## Share of Mg replaced by Pb at which CaMgGe (half-Heusler) attains the wanted mean nearest-neighbour distance

For CaMgGe (half-Heusler), the share of Mg replaced by Pb giving a mean nearest-neighbour distance of 2.9269 Å within 0.0040 Å is located with r2SCAN calculations in the unnamed plane-wave code. Results can be obtained at 0, 25, 50, 75 and 100 % and at no intermediate or additional settings.

The first run, at 75 %, gives 3.0202 Å. This is too high, and the direction is not yet known, so a second run is made at 50 %. It gives 2.9880 Å.

Linear estimation from the last two runs gives about 3 %. The run is made at 0 %, the closest available, with the result 2.9268 Å. The target of 2.9269 Å is thus met within the tolerance, and the search is concluded after three runs.